The aim is to find the pressure that brings the lattice parameter c of Si2GeSnO8 (P3) to 9.2111 Å, within 0.0040 Å. Each run is a PBEsol calculation in Quantum ESPRESSO 7.5. For reference, the available settings are 0, 2, 4, 6 and 8 GPa, and no others.

We begin at 6 GPa, which gives 9.1576 Å. A value that is too low calls for a change of setting, and pressure usually shortens the lattice parameters. The next choice is 4 GPa, with a result of 9.1776 Å.

The last two points define a straight line that meets the target at about 0.6 GPa. At 0 GPa, the closest available setting, the value is 9.2112 Å. That is close enough to the target of 9.2111 Å, and the search stops here.